### Which share of N replaced by Cl yields the wanted distance to the site's neighbours in Zr3HfN4 (Imm2)

At what share of N replaced by Cl does the distance to the site's neighbours of Zr3HfN4 (Imm2) reach 2.450 Å, within 0.003 Å? Calculations with PBEsol in the unnamed code answer this. Calculations can be done for 0, 6.25, 12.5 and 25 % and for no other setting.

Start at 0 %. This gives 2.271 Å.

The value from the first run is too low. That run used an extreme setting, so every remaining setting lies on one side. We try 6.25 % next and get 2.450 Å. The target is 2.450 Å, and this result lies within the tolerance. We stop here.